This example shows how to search 10 crystals that contain yttrium for a minimum direct gap of 1.53 eV, to within 0.09 eV, by calculating the minimum direct gap of one candidate at a time with PBE in Quantum ESPRESSO 7.5.

Here is the formation energy of each candidate, as found in earlier calculations.

| candidate | formation energy (eV/atom) |
|---|---|
| Y2Sc3In2N7 (Imm2) | -1.17 |
| YAlN2 (I4_1/amd) | -1.21 |
| Y6AlGaN8 (C2/m) | -1.33 |
| LaYSc2O6 (P-6m2) | -3.49 |
| Y3Sc2Al2N7 (R3m) | -1.48 |
| CaYAlO4 (I4mm) | -3.18 |
| K2YAuCl6 (Fm-3m) | -1.68 |
| YInN2 (I4_1/amd) | -0.70 |
| Y2Ti2O7 (Fd-3m) | -3.34 |
| Y2AlGaN4 (P3m1) | -1.01 |

We can use earlier results for crystals that contain yttrium here: those with a higher formation energy mostly have a smaller minimum direct gap, so this guides the choice.

First, LaYSc2O6: the calculation gives 3.19 eV. Since the value is too high, we look for a higher formation energy. K2YAuCl6 has -1.68 eV/atom, and its result is 2.51 eV. The result is above the target, so the next candidate should have a higher formation energy. We choose YInN2, with -0.70 eV/atom, and get 1.28 eV. Using a linear estimate from the last two results, the target should lie at a formation energy of about -0.90 eV/atom. The nearest candidate left is Y2AlGaN4, at -1.01 eV/atom, which gives 1.56 eV. This lies within the tolerance, so we have found our crystal after four runs.